Using PBEsol in VASP, we look for the pressure at which AlInSbP (Pmm2) has a mean nearest-neighbour distance of 2.683 Å, give or take 0.001 Å. Calculations are only available at the following settings: 0, 0.5, 1, 1.5 and 2 GPa.

The starting point is 0 GPa, with a result of 2.697 Å. With the value too high at this point, the physics helps: pressure usually brings the atoms closer together. Following that, the next setting is 1 GPa, which gave 2.688 Å. A straight line through the last two runs reaches the target at about 1.56 GPa. The nearest available setting is 1.5 GPa, which gives 2.683 Å. That is within the tolerance, so the search stops here.

Below is the full list of runs described so far, in the order in which they were made.

| pressure (GPa) | mean nearest-neighbour distance (Å) |
|---|---|
| 0 | 2.697 |
| 1 | 2.688 |
| 1.5 | 2.683 |